We look for the pressure that gives MgGeO3 (C2/c) a volume per atom of 10.74 Å³, within 0.02 Å³. Each run is a PBEsol+D3(BJ) calculation in SIESTA. Runs were possible at a fixed set of settings only. These were 0, 1.5, 3, 4.5 and 6 GPa.

The first run is at 0 GPa. It gives 10.86 Å³. The current value is too high. Here the physics helps, since pressure lowers the volume per atom. The next setting is therefore 1.5 GPa. It gives 10.73 Å³. This is close enough to the target of 10.74 Å³. The search stops after two runs. An interpolation between the runs puts the exact value of 10.74 Å³ at about 1.38 GPa.